**Tuning the volume per atom of Si2Sn (I-4m2) by biaxial strain in the (110) plane**

Goal: find the biaxial strain in the (110) plane at which Si2Sn (I-4m2) has a volume per atom of 23.795 Å³, within 0.040 Å³. We use LDA calculations in CP2K 2026.2. The data set covers -1.6, -0.8, 0, +0.8 and +1.6 % and no other settings.

The search begins at 0 %, with a result of 23.596 Å³. So far the result is too low. We know that stretching a crystal usually gives it more volume. This points to +0.8 %, which gives 23.820 Å³. That is within the tolerance. In total the search took two runs. An interpolation between the runs gives exactly 23.795 Å³ at about +0.711 %.